# Which strain along [010] under uniaxial stress gives Sn2SeS3 (Pmc2_1) the wanted density

Question: for which strain along [010] under uniaxial stress is the density of Sn2SeS3 (Pmc2_1) equal to 4.845 g/cm³, within 0.004 g/cm³? I settle it with calculations at the PBE+D3(BJ) level in VASP. Only the following settings can be computed: -2, -1, 0, +1 and +2 %.

My first calculation is at 0 %, and the result is 4.870 g/cm³.

So far the value is too high. From physics, stretching a crystal usually lowers its density. I therefore continue with +2 %, and the result is 4.827 g/cm³.

From the last two points, a straight line gives roughly +1.2 %. The closest setting I can use is +1 %, and it gives 4.848 g/cm³.

That is close enough to the target of 4.845 g/cm³, and I stop.